The aim of this series is to determine at which pressure the volume per atom of Ta4VC5 (C2/m) reaches 10.719 Å³, within 0.010 Å³. Calculations with r2SCAN in VASP 6.6.1 are used to answer this. Calculations can be carried out only at the following settings: 0, 3, 6 and 9 GPa.

The initial run was made at 0 GPa and produced 10.814 Å³. It is established that pressure lowers the volume per atom. Given that the value so far is too high, the next setting to examine is 3 GPa, and its result is 10.714 Å³. The tolerance is met, and the search is accordingly closed. An interpolation between the runs indicates that a value of exactly 10.719 Å³ corresponds to roughly 2.85 GPa.